At which biaxial strain in the (110) plane does the maximum zone-centre phonon frequency without LO shift of SnO2 (P4_2/mnm) come to 692.60 cm⁻¹, within 3.00 cm⁻¹? The question was answered with SevenNet-l3i5 calculations carried out in SevenNet 0.13.0. Runs are available at -1.2, 0, +1.2 and +2.4 % and at no other settings, which means the setting in question can only be one of these.

A first calculation at 0 % yields 723.79 cm⁻¹. Since the value is too high and one run cannot indicate the direction, a second calculation is carried out at −1.2 %, with a result of 748.14 cm⁻¹.

From a straight line through the last two runs, the target should be reached at about +1.5 %. The next run is therefore made at +1.2 %, the nearest setting available, and gives 705.45 cm⁻¹. Drawing a straight line through the two most recent points puts the target at roughly +1.9 %, and the run at +2.4 %, the nearest available setting, yields 692.06 cm⁻¹. This lies within the tolerance, so the search ends here after four runs.